The task is to find, among 8 elemental crystals, one whose elastic constant C11 is 83.21 GPa within 20.00 GPa. Calculations use optB88-vdW in CP2K 2026.2, one crystal at a time.

For each candidate, the mean nearest-neighbour distance from earlier calculations is as follows.

```
candidate      mean nearest-neighbour distance (Å)
Nb (bcc)                                      2.87
Te (P3_121)                                   2.92
Ir (fcc)                                      2.74
Si (P6_3/mmc)                                 2.36
Mo (bcc)                                      2.74
Li (bcc)                                      2.97
Ru (fcc)                                      2.70
K (bcc)                                       4.54
```

Earlier results for elemental crystals show that those with a larger mean nearest-neighbour distance mostly have a lower elastic constant C11. This guides the choice here.

Mo is run first and yields 459.69 GPa.

That is too high, so a crystal with a larger mean nearest-neighbour distance is next: Li, at 2.97 Å. It gives 15.59 GPa.

On a straight line through the last two points, the target lies near a mean nearest-neighbour distance of 2.93 Å. Te (2.92 Å) is nearest and yields 35.01 GPa.

That is too low, so a crystal with a smaller mean nearest-neighbour distance is next: Nb, at 2.87 Å. It gives 242.09 GPa.

No match found. The expected mean nearest-neighbour distance runs from 2.87 Å to 2.92 Å, based on the results so far and the search rule. No untried candidate lies in this interval. The nearest result was that of Te, at 35.01 GPa.